### Young's modulus as the selection criterion among crystals that contain titanium

Which of 13 crystals that contain titanium has a Young's modulus of 211.00 GPa, within 6.00 GPa? To answer this, PBEsol calculations in the unnamed code were run for one candidate at a time. Each candidate's formation energy, as obtained in earlier calculations, is given in the following table.

```
candidate	structure	formation energy (eV/atom)
TiAlRu	I4mm	-0.59
TiNi6Si4	P-6m2	-0.67
Ti4Al5Ag	P4/mmm	-0.36
TiAl3	Pmm2	-0.25
BaSrHfTiO6	P4/nmm	-3.30
TiTa2N	P4/nmm	-0.87
HfTi2CN2	P-3m1	-1.59
Ti2RuSi2	P4/mbm	-0.84
TiAgRhRu	F-43m	-0.07
Ti2MoGe2	P4/mbm	-0.62
TiFePb2O6	P4/mmm	-1.78
ZrTiVC2	R3m	-0.62
TiAlWC	P-6m2	-0.50
```

The search drew on earlier results for crystals that contain titanium, in which a higher formation energy mostly coincided with a lower Young's modulus.

First, TiAl3 was calculated. Its Young's modulus came out as 165.82 GPa. The result lay below the target. The next candidate, TiNi6Si4, had a lower formation energy (-0.67 eV/atom) and gave 212.96 GPa. The match was found here, after two runs.